## Which share of Li replaced by Na brings LiH (rock salt) to the set density

Goal: find the share of Li replaced by Na at which the density of LiH (rock salt) reaches 1.34 g/cm³, within 0.03 g/cm³. Calculations with PBEsol in Quantum ESPRESSO 7.5 answer this. Runs are possible only at 0, 25, 50, 75 and 100 %.

A first calculation at 100 % yields 1.45 g/cm³.

Result too high at the extreme setting used first. Only one side is left to try, starting with 75 %: 1.33 g/cm³.

Target reached within the tolerance after two runs, so no further runs are needed.

Between the runs, exactly 1.34 g/cm³ corresponds to about 77.1 %.